**A search over shear strain between [110] and [001] for a chosen band gap of MgS (rock salt)**

For MgS (rock salt), the question was at which shear strain between [110] and [001] its band gap would equal 3.77 eV, to within 0.02 eV. Runs with HSE06@PBE in GPAW were made to answer it. The structures used here had previously been relaxed with PBEsol. Only the settings 0, +1.5, +3 and +4.5 % were available for the runs.

The first value obtained, at +1.5 %, was 3.83 eV.
Too high a value had been obtained, and with only one run the direction was unclear. At 0 %, the second run gave 3.90 eV.
A straight line through the last two runs reached the target at about +2.8 %. The nearest available setting was +3 %, which gave 3.74 eV.
For +1.5 % and +3 %, two neighbouring settings, the results enclosed the target of 3.77 eV without either coming within the tolerance. I therefore recorded +3 % as the closest, with 3.74 eV. Along a straight line between the two results, the target was reached at about +2.5 %.